For CrO2 (rutile), the shortest interatomic distance depends on the biaxial strain in the plane normal to [001]. Using PBEsol in the unnamed plane-wave code, we search for the biaxial strain in the plane normal to [001] that gives 1.859 Å, within 0.001 Å. Consider only -1.52, -1.43, 0 and +3.66 %, since runs at any other setting are not possible here.

A first calculation at 0 % gives 1.884 Å.

With the value too high, the next setting is chosen on the side indicated by the fact that stretching a crystal usually moves its atoms apart. This is −1.52 %, and the result is 1.857 Å.

A straight line through the last two runs reaches the target at about −1.407 %. The nearest available setting is −1.43 %, which gives 1.859 Å.

Since this agrees with the target 1.859 Å within the tolerance, the search stops here.

For reference, every run is collected in the following table, in order of execution.

```
strain (%)	shortest distance (Å)
0	1.884
-1.52	1.857
-1.43	1.859
```